**Screening crystals of space group C2/c by density**

Target: a density of 4.14 g/cm³, within 0.20 g/cm³. Candidates: 14 crystals of space group C2/c. Each is calculated in turn with SevenNet-0, using SevenNet. The table lists the known mean atomic mass of each candidate.

```
candidate,mean atomic mass (u)
Li6Hf2S7,41.5
LaTaO4,64.0
LaNbSe4,91.3
Li2CO3,12.3
K2CO3,23.0
ScInSi2O7,29.8
Mg3Al2N4,20.3
CaSiSnO5,33.4
NaTiAgO3,37.8
LuTaO4,70.0
MgTiO3,24.0
Li6Hf2O7,34.0
Li6Hf2Se7,63.4
TaAlO4,45.3
```

Guide: among crystals of space group C2/c, earlier results link a higher mean atomic mass with a higher density in most cases.

Starting with TaAlO4, the calculation gives 7.81 g/cm³.

Since the value is too high, the next candidate has a lower mean atomic mass: Mg3Al2N4, with 20.3 u. Result: 3.05 g/cm³.

By a straight line through the last two points, the target lies near a mean atomic mass of 26.0 u. MgTiO3, with 24.0 u, comes closest and gives 3.35 g/cm³.

The value falls short of the target, so the choice moves to a higher mean atomic mass. CaSiSnO5 (33.4 u) gives 4.36 g/cm³.

Linear estimate from the last two results: mean atomic mass about 31.4 u. The nearest remaining candidate, ScInSi2O7 at 29.8 u, gives 4.08 g/cm³.

This matches the target of 4.14 g/cm³, so this crystal is the one sought. The search ends after five runs.